The task is to find, among 15 crystals that contain niobium, a crystal whose longitudinal speed of sound is 6.615 km/s, with a tolerance of 0.100 km/s. Each candidate is calculated in turn using PET-OMat-S in UPET 0.3.1. The following table shows the mean nearest-neighbour distance of the candidates, as found in earlier calculations.

```
candidate          mean nearest-neighbour distance (Å)
Nb3Co (Pm-3n)                                   2.6208
TaNb3 (Fm-3m)                                   2.8748
HfNbAlN3 (P3m1)                                 2.1314
Nb3AlRhMo3 (Pmm2)                               2.5998
TiNbCo2 (P4/mmm)                                2.5571
ZrHfNb2N4 (Cmmm)                                2.2367
NbMnB2 (Amm2)                                   2.0427
TaNbMo2 (C2/m)                                  2.7741
ZrNb2MoN4 (Cm)                                  2.2224
NbP (rock salt)                                 2.5457
TiNbVSi6 (P2)                                   2.5289
ZrNb6N7 (R-3m)                                  2.2237
HfNbVMoO8 (P2)                                  2.0122
Nb3GeN (Cmcm)                                   2.2795
TaNb3P4 (Pmm2)                                  2.5480
```

Earlier results for crystals that contain niobium show that those with a larger mean nearest-neighbour distance mostly have a lower longitudinal speed of sound. This guides the choice of the next candidate. Starting with TiNbCo2, we obtain a longitudinal speed of sound of 5.777 km/s. The result is below the target. We therefore move to a smaller mean nearest-neighbour distance and take Nb3GeN (2.2795 Å), which gives 6.202 km/s. Since the value falls short of the target, the next candidate should have a smaller mean nearest-neighbour distance. This is HfNbAlN3, at 2.1314 Å, which yields 6.874 km/s. The last two results, taken on a straight line, point to a mean nearest-neighbour distance of about 2.1885 Å. We therefore take ZrNb2MoN4, whose mean nearest-neighbour distance of 2.2224 Å is nearest, and obtain 7.798 km/s. This goes against the rule of thumb: ZrNb2MoN4 lies further from the target than before. Mean nearest-neighbour distance is therefore not all that matters, and we carry on. Since the value exceeds the target, the next candidate should have a larger mean nearest-neighbour distance. This is ZrHfNb2N4, at 2.2367 Å, which yields 6.654 km/s. This crystal meets the requirement, and the search is complete.